**How to screen crystals that contain indium for a target longitudinal speed of sound**

In this example, the question is which of 10 crystals that contain indium has a longitudinal speed of sound of 3.866 km/s, within 0.100 km/s. We calculate the longitudinal speed of sound for one candidate at a time, using PBEsol in VASP 6.6.1.

Since the volume per atom of each candidate was calculated earlier, we can list it right away:

\begin{tabular}{lr}
\hline
candidate & volume per atom (Å³) \\
\hline
Y2ScInN4 (I-4m2) & 13.17 \\
GaInN2 (Pmc2\_1) & 13.29 \\
Ga2InSb2P (I-4m2) & 27.36 \\
Ga3InSb4 (P-43m) & 30.07 \\
GaInCu2S4 (I-42m) & 19.47 \\
In3AgP2Te2 (P-4m2) & 28.99 \\
Ga5InN6 (P4/mmm) & 10.04 \\
Sc2AlIn5 (I4/mmm) & 21.18 \\
Al2Ga2InAs5 (Imm2) & 23.82 \\
InNiBi (half-Heusler) & 21.26 \\
\hline
\end{tabular}

Since earlier results for crystals that contain indium show that a larger volume per atom mostly comes with a lower longitudinal speed of sound, the volume per atom gives us a hint about where to look.

1. Starting with Ga5InN6, the calculation yields 7.170 km/s.
2. That is too high, so next is a crystal with a larger volume per atom: Ga2InSb2P, at 27.36 Å³. It gives 4.147 km/s.
3. Next, we draw a straight line through the last two results. It meets the target near a volume per atom of 28.97 Å³, so we take In3AgP2Te2, the closest remaining candidate at 28.99 Å³, and get 3.826 km/s.

This is the crystal we were looking for, so the search is finished.